The target is a volume per atom of 16.86 Å³ for ZrHfMo2Si2 (Pmc2_1), with a tolerance of 0.03 Å³. The setting varied is biaxial strain in the (001) plane. Each run is a PET-OMat-S calculation in UPET. Calculations can be run at -1.6, -0.8, 0, +0.8 and +1.6 % and at no other settings.

First run: 17.11 Å³ at +1.6 %. The value so far is too high. It is known that stretching a crystal usually gives it more volume. The next setting is therefore +0.8 %. It gives 16.95 Å³. By a straight line through the last two results, the target lies at about +0.35 %. 0 % is the nearest setting that can be used. It gives 16.79 Å³. The target of 16.86 Å³ is bracketed by 0 % and +0.8 %. These are adjacent settings. Neither result lies within the tolerance. 0 % gives the closest value, 16.79 Å³. On a straight line between the two, the target is reached at about +0.35 %.